Which pressure gives NbCl3O (P4_2/mnm) a volume per atom of 19.7 Å³, within 0.2 Å³? Runs with r2SCAN+D3(BJ) in VASP are carried out until this is settled. The setup permits calculations at 0, 1.5, 3 and 4.5 GPa, and no other values can be chosen.

The run at 0 GPa serves as a starting point and gives 22.6 Å³. The value obtained so far is too high. Since pressure lowers the volume per atom, the next run uses 3 GPa, which gives 20.2 Å³.

The result approached the target but did not reach it. The next run, at 4.5 GPa, gives 19.6 Å³. This result lies within the tolerance of the target, and the search ends here. Exactly 19.7 Å³ would be expected at about 4.25 GPa, by interpolation between the runs.